Here the goal is a strain normal to the plane of -1.80 % for Na3SbSe4 (I-43m), to within 0.20 %, by adjusting the biaxial strain in the (001) plane. I did the calculations with PBEsol in CP2K. For this I'm restricted to runs at -2.4, -1.2, +1.2 and +2.4 %.

First I tried -2.4 %. That gives 2.29 %. At this point the value is too high. Since a crystal that is stretched in a plane usually gets thinner across it, I moved to +1.2 %, which gave -0.95 %. A linear estimate from the last two runs gives roughly +2.1 %, so the next run was at +2.4 %, the closest I can do, with -1.78 %. That falls inside the tolerance, and the search took three runs in total.